With PBEsol in CP2K 2026.2, 13 films that contain barium are calculated one at a time until an ionisation energy within 0.200 eV of 2.639 eV is found. Structural relaxation preceded these calculations and was done with r2SCAN. The candidates and their band gap, as obtained in earlier calculations, are set out below.

```
candidate         crystal structure    film  band gap (eV)
Ba2SnPbO6(100)                 I4/m   5.9 Å          1.028
BaCdSbF(100)                 P4/nmm   4.6 Å          0.666
BaAgAs(11-20)              P6_3/mmc   4.6 Å          0.838
BaMgC2O6(11-20)                R-3m   7.5 Å          3.741
BaClF(100)                   P4/nmm  10.9 Å          4.971
BaO2(001)                    I4/mmm  10.1 Å          2.217
BaSrO2(11-20)                 P-6m2   3.6 Å          1.141
BaMo3Te3(0001)               P6_3/m   4.6 Å          0.850
BaCuO2(001)                    Cmcm   4.0 Å          0.545
BaSrCa2Sb2O(100)               I4mm   9.6 Å          0.501
BaTeO3(001)                  P2_1/m   6.8 Å          3.639
BaCdAsF(100)                 P4/nmm   8.8 Å          0.895
Ba2Li2CS(11-20)               P-6m2   8.3 Å          0.189
```

The choice is guided by earlier results for films that contain barium: in most of them, a larger band gap is accompanied by a higher ionisation energy. Ba2Li2CS(11-20) is calculated first, giving an ionisation energy of 2.256 eV. Too low. Moving to a larger band gap, the search takes BaCuO2(001), whose band gap is 0.545 eV, and obtains 3.849 eV. Linear estimate from the last two results: a band gap of about 0.275 eV. The closest candidate left is BaSrCa2Sb2O(100), at 0.501 eV, which gives 2.527 eV. That identifies the crystal in question, and the search stops here.